Solution: choosing the thickness of a film with (110) faces that gives SrTe (rock salt) its wanted minimum direct gap

Problem: at which thickness of a film with (110) faces does the minimum direct gap of SrTe (rock salt) reach 2.20 eV, within 0.04 eV? Calculations with HSE06+D3(BJ) in VASP 6.6.1 answer this. All structures come from an earlier relaxation with PBEsol, a different method. The setting must be one of 4.7, 9.4, 14 and 18.7 Å, as no other runs are possible.

The first run, at 14 Å, gives 2.32 eV. One run cannot tell which way lowers the value, so the next is at 9.4 Å. It gives 2.57 eV. Turning around after the wrong step, the run at 18.7 Å gives 2.20 eV. The search therefore ends here, after three runs, with a result close enough to 2.20 eV.

Listed below, in order of execution, are the runs described so far.

| thickness (Å) | minimum direct gap (eV) |
|---|---|
| 14 | 2.32 |
| 9.4 | 2.57 |
| 18.7 | 2.20 |